### Which biaxial strain in the (001) plane gives BaSrTi2O6 (Cm) the minimum direct gap we want?

Using PBE in CP2K, I look for the biaxial strain in the (001) plane at which the minimum direct gap of BaSrTi2O6 (Cm) equals 3.00 eV, within 0.03 eV. The crystal structures come from an earlier relaxation with PBEsol. For this exercise, runs are possible at 0, +1.5, +3 and +4.5 % only.

My first run, at 0 %, gives 2.35 eV. Because the first setting was already the last one available in its direction, a value that is too low leaves me with one side to search. I pick +3 % and obtain 2.73 eV. Drawing a straight line through the last two results, I expect the target near +5.1 %. I run the closest available setting, +4.5 %, and get 2.98 eV. This is within the tolerance of the target, so I stop here after three runs.

I summarize the runs described so far in this table, keeping the order in which they were done.

```
strain (%)	minimum direct gap (eV)
0	2.35
3	2.73
4.5	2.98
```